The question is at which pressure the lattice parameter b of Ga2Cu2Se3S (C2) reaches 5.517 Å, within 0.005 Å. I answered it with HSE06 calculations in the unnamed code. Any run would have to use one of 0, 1, 2, 3 and 4 GPa.

I started at 0 GPa. That gives 5.590 Å.

The current value is too high. The relevant fact here is that pressure usually shortens the lattice parameters. Following it, the next setting is 2 GPa. That run gives 5.538 Å.

From the last two runs, a linear estimate gives about 2.8 GPa. The closest available choice is 3 GPa. The result there is 5.515 Å.

That is close enough to the target of 5.517 Å, and I stopped there.

The table below lists every run in the order it was done.

| pressure (GPa) | b (Å) |
|---|---|
| 0 | 5.590 |
| 2 | 5.538 |
| 3 | 5.515 |